Screening crystals that contain nickel for a target maximum zone-centre phonon frequency without LO shift

This section searches 12 crystals that contain nickel for a maximum zone-centre phonon frequency without LO shift of 210.3 cm⁻¹, with a tolerance of 7.0 cm⁻¹. The maximum zone-centre phonon frequency without LO shift is calculated for each candidate in turn, with PBEsol in Quantum ESPRESSO 7.5. Already available for all candidates is the mean atomic mass, listed here:

| candidate | structure | mean atomic mass (u) |
|---|---|---|
| CaNi2As2 | I4/mmm | 61.46 |
| NiTe | NiAs type | 93.15 |
| Al4Ni3Ag | Cmmm | 48.98 |
| Al5Ni | P4/mmm | 32.27 |
| HfNi2Sn | Heusler | 103.65 |
| TiNi2Au | Heusler | 90.56 |
| Rb2Ni3S4 | Fmmm | 52.81 |
| Ni3Si | Cu3Au type | 51.04 |
| ZrNi2 | cubic Laves | 69.54 |
| FeNi3 | Cu3Au type | 57.98 |
| Ta2Ni | antifluorite | 140.20 |
| NiPtSiGe | P4mm | 88.62 |

Earlier results for crystals that contain nickel show that those with a higher mean atomic mass mostly have a lower maximum zone-centre phonon frequency without LO shift. This guides the choice of the next candidate.

For the first candidate, NiPtSiGe, the result is 396.6 cm⁻¹. Too high, so Ta2Ni is tried next, with a higher mean atomic mass of 140.20 u. Its result is 207.9 cm⁻¹. This crystal is the one that was looked for, so the search ends after two runs.